Among 14 crystals that contain lithium, one with a bulk modulus of 94.81 GPa within 5.00 GPa is sought. Candidates are calculated one after another using SevenNet-l3i5 in SevenNet.

Values of formation energy for the candidates, obtained in earlier calculations, are collected in the table below.

```json
[
  {"candidate": "Li2TiAl (Heusler)", "formation energy (eV/atom)": 0.0804},
  {"candidate": "Li2Al3AuO6 (C2/m)", "formation energy (eV/atom)": -2.3481},
  {"candidate": "NaLiY2Te4 (Cm)", "formation energy (eV/atom)": -1.2938},
  {"candidate": "KLi2AsO4 (I-42m)", "formation energy (eV/atom)": -1.8203},
  {"candidate": "Li4AlGa3O8 (P1)", "formation energy (eV/atom)": -2.2092},
  {"candidate": "Li2BiSbO6 (R3)", "formation energy (eV/atom)": -1.4350},
  {"candidate": "LiLaRu2O6 (P4/mmm)", "formation energy (eV/atom)": -1.6009},
  {"candidate": "LiAlSi (P4/nmm)", "formation energy (eV/atom)": -0.1638},
  {"candidate": "Li4ZrS3O (Cmc2_1)", "formation energy (eV/atom)": -1.6016},
  {"candidate": "Li4Al3GaO8 (P1)", "formation energy (eV/atom)": -2.5669},
  {"candidate": "LiGaS2 (P3m1)", "formation energy (eV/atom)": -0.7247},
  {"candidate": "LiZrSiAs (P4/nmm)", "formation energy (eV/atom)": -0.8018},
  {"candidate": "Li2TaNbGe2O10 (P2_1/m)", "formation energy (eV/atom)": -2.2508},
  {"candidate": "LiBiO2 (R-3m)", "formation energy (eV/atom)": -1.3292}
]
```

The choice of candidates rests on a trend seen in earlier results for crystals that contain lithium, where a higher formation energy mostly comes with a lower bulk modulus.

For the first candidate, KLi2AsO4, the calculation gives 50.02 GPa.

A result below the target calls for a crystal with a lower formation energy. The next candidate, Li2Al3AuO6 (-2.3481 eV/atom), gives 141.84 GPa.

A straight line through the last two results places the target at a formation energy of about -2.0778 eV/atom. Of the remaining candidates, Li4AlGa3O8 comes closest (-2.2092 eV/atom) and gives 85.19 GPa.

The value lies below the target. The search therefore moves to Li2TaNbGe2O10, with a lower formation energy of -2.2508 eV/atom, and obtains 95.53 GPa.

This crystal thus meets the target of 94.81 GPa within the tolerance and ends the search after four runs.